Finding the biaxial strain in the (0001) plane that gives WMoTe4 (P-6m2) the wanted minimum direct gap

Using FLEUR with LDA (VWN), I searched for the biaxial strain in the (0001) plane at which the minimum direct gap of WMoTe4 (P-6m2) comes to 0.948 eV, within 0.008 eV. Structures: relaxed earlier with rev-vdW-DF2, then used as they were. For this check, the available settings are -1.5, -1, -0.5 and 0 %, so the answer has to come from one of those.

At −0.5 % the result is 0.963 eV. The value is above the target, but one run says nothing about the slope. A second run at −1.5 % gives 1.048 eV. The result got worse, so the next run is on the other side, at 0 %, with 0.924 eV. The target of 0.948 eV lies between the results for −0.5 % and 0 %, which are neighbouring settings, but neither result is within the tolerance. The closest is −0.5 %, with 0.963 eV. A straight line between the two results reaches the target at about −0.31 %.